**The elastic constant C11 of crystals of two elements: finding a match to a target**

Among 9 crystals of two elements, one with an elastic constant C11 of 160.9 GPa, within 9.0 GPa, is sought. Candidates are calculated one at a time with PBE in VASP 6.6.1.

The table lists the mean nearest-neighbour distance of each candidate from earlier calculations.

```
candidate           mean nearest-neighbour distance (Å)
Pd3Sn (Cu3Au type)                               2.8561
TlBr (rock salt)                                 3.3865
Si7Ge (I-42m)                                    2.3729
SiC (wurtzite)                                   1.8929
MnZn (CsCl type)                                 2.5970
K3Bi (P6_3/mmc)                                  3.6327
MgAl (R-3m)                                      2.9876
ErS (rock salt)                                  2.7847
ZnPt3 (Cu3Au type)                               2.7778
```

Earlier results for crystals of two elements show that those with a larger mean nearest-neighbour distance mostly have lower values of elastic constant C11. This guides the choice. For K3Bi, the first candidate, the elastic constant C11 is 20.3 GPa. Too low. Moving to a smaller mean nearest-neighbour distance, the next candidate is MgAl (2.9876 Å), which yields 81.6 GPa. That is too low, so a crystal with a smaller mean nearest-neighbour distance comes next: ZnPt3, with 2.7778 Å. It gives 271.7 GPa. A straight line through the last two results puts the target at a mean nearest-neighbour distance of about 2.9001 Å. Of the crystals left, Pd3Sn comes nearest (2.8561 Å), and it gives 207.2 GPa. Of all four runs, the one closest to the goal was that of Pd3Sn, at 207.2 GPa. By the results so far and the guiding rule, the crystal sought should have a mean nearest-neighbour distance between 2.8561 Å and 2.9876 Å, yet no candidate still untried lies there, and the search ends.